## On the strain along [111] under uniaxial stress required for a prescribed volume per atom of InP (zinc blende)

The question addressed here is at which strain along [111] under uniaxial stress the volume per atom of InP (zinc blende) reaches 25.76 Å³, within 0.03 Å³. It is answered by SevenNet-l3i5+D3(BJ) calculations in SevenNet. Calculations can be carried out only at -2.4, -1.2, 0, +1.2 and +2.4 %.

The initial run is made at −1.2 % and yields 25.43 Å³. The current value is too low. It is known that stretching a crystal usually gives it more volume. The search therefore moves to +1.2 %, which yields 25.75 Å³. The target, 25.76 Å³, is thus reached within the tolerance after two runs.